We look for the pressure at which GaB5P2N4 (Amm2) has a volume per atom of 10.6 Å³. A deviation of up to 0.1 Å³ is accepted. Each run is a PBE+D3(BJ) calculation with VASP 6.6.1. Only the settings 0, 1.5, 3 and 4.5 GPa are available for runs.

Run 1 is at 0 GPa and gives 11.6 Å³. The search stands at a value that is too high. It is known that pressure lowers the volume per atom. Following that, the next setting is 3 GPa. It gives 10.8 Å³.

The last change helped but did not reach the target. We go further, to 4.5 GPa, and get 10.6 Å³. That is within the tolerance of the target. The search ends here.